Selecting a crystal by volume per atom from crystals of four elements

Which of 12 crystals of four elements has a volume per atom of 14.86 Å³, within 0.50 Å³? The volume per atom is calculated with rev-vdW-DF2 in VASP 6.6.1, one candidate at a time. The table lists the known mean atomic mass of every candidate.

<table>
<tr><th>candidate</th><th>mean atomic mass (u)</th></tr>
<tr><td>AlSnPS (P3m1)</td><td>52.18</td></tr>
<tr><td>CdMoSO6 (P-42_1m)</td><td>37.38</td></tr>
<tr><td>WMoSe2S2 (P3m1)</td><td>83.64</td></tr>
<tr><td>Ge6Sn2Se5S3 (Pm)</td><td>72.76</td></tr>
<tr><td>TaPb2AsO6 (Pmm2)</td><td>76.63</td></tr>
<tr><td>Ta4Ge3Pb4C5 (P3m1)</td><td>114.41</td></tr>
<tr><td>MgZn2Sn3O6 (P4mm)</td><td>50.60</td></tr>
<tr><td>LiH2NO3 (P2_1/c)</td><td>10.14</td></tr>
<tr><td>FeSbSO2 (Pmm2)</td><td>48.33</td></tr>
<tr><td>AlPd3Pb2Br2 (Imm2)</td><td>115.06</td></tr>
<tr><td>Sc2Sb2Te3Se3 (Pm)</td><td>95.31</td></tr>
<tr><td>AlGaSbP (R3m)</td><td>62.36</td></tr>
</table>

Among crystals of four elements, a higher mean atomic mass has mostly gone with a larger volume per atom in earlier results, and the search uses this as a guide.

The first candidate is CdMoSO6, with a volume per atom of 13.28 Å³. Too low, so the search moves to a higher mean atomic mass. The choice is FeSbSO2, with 48.33 u, which gives 15.04 Å³. This crystal meets the target of 14.86 Å³ within the tolerance and is the one that was looked for.